Selecting crystals of space group P3m1 that contain nitrogen by maximum zone-centre phonon frequency without LO shift

Which of 13 crystals of space group P3m1 that contain nitrogen has a maximum zone-centre phonon frequency without LO shift of 1136.47 cm⁻¹, within 20.00 cm⁻¹? The maximum zone-centre phonon frequency without LO shift is calculated with SevenNet-0 in SevenNet 0.13.0, one candidate at a time.

Known values of mean atomic mass for all candidates:

```
candidate,mean atomic mass (u)
YAlIn2N4,50.19
Al2Ga4AsN5,39.82
In3TlN4,75.61
TiNbCrN3,39.13
Al2InB3N6,23.77
In5BN6,55.75
TiNbWN3,61.11
TaNb3CN3,64.21
HfNb2V3N6,50.10
TiNbMoN3,46.46
YAl4BN6,24.31
AlB3P2N2,18.67
In3SbAsN,92.52
```

Within crystals of space group P3m1 that contain nitrogen, earlier results link a higher mean atomic mass to a lower maximum zone-centre phonon frequency without LO shift in most cases. Candidates are chosen with this in mind. For In3TlN4, the first candidate, the maximum zone-centre phonon frequency without LO shift comes out at 528.19 cm⁻¹. Below target, so the search moves to YAl4BN6, with a lower mean atomic mass (24.31 u), and obtains 1152.84 cm⁻¹. With this result the crystal in question is found, after two runs.